We search 9 crystals of space group I4/mmm for a Debye temperature of 328.66 K within 10.00 K, calculating each candidate separately with PBEsol in the unnamed plane-wave code. We already know the mean atomic mass of every candidate, as the following table shows.

```
candidate   mean atomic mass (u)
Al2NiPt5                  136.01
Ba2HfSe4                  109.86
Nb8In                      95.34
Hf2TiMoN4                  69.60
YSc2InP4                   52.19
InNiSn                     97.41
Pb8Te4Se3S                152.31
Fe2NiPt5                  143.22
Zr3CN2                     52.28
```

This trend holds for crystals of space group I4/mmm in earlier results: as the mean atomic mass gets higher, the Debye temperature mostly gets lower. It guides which candidate comes next.

1. We start with Ba2HfSe4, whose Debye temperature comes out as 219.70 K.
2. To raise the value, the next candidate is Nb8In, with a lower mean atomic mass of 95.34 u. It gives 276.55 K.
3. That is too low, so the next candidate has a lower mean atomic mass: Zr3CN2, at 52.28 u. It gives 708.12 K.
4. Too high, so we choose Hf2TiMoN4, whose mean atomic mass is higher at 69.60 u. Its result is 567.27 K.

After four runs, the search stops with no crystal found. The results and the search rule place the mean atomic mass of the wanted crystal between 69.60 u and 95.34 u. No untried candidate lies in this interval. The nearest value comes from Nb8In, with 276.55 K.